For BaTiV2O8 (I-4m2), the pressure is varied until the lattice parameter a reaches 7.0813 Å, within 0.0060 Å. Each value comes from LDA in VASP. Runs are restricted to 0, 1.5, 3 and 6 GPa, and no other settings can be requested.

The search begins at 0 GPa, with a result of 7.1968 Å. The value so far is too high. Since pressure usually shortens the lattice parameters, the next setting is 3 GPa, which gives 7.1330 Å. A linear estimate from the last two points puts the target near 5.4 GPa. We run at 6 GPa, the closest setting, and get 7.0784 Å. This meets the target of 7.0813 Å within tolerance, and the search ends after three runs in total.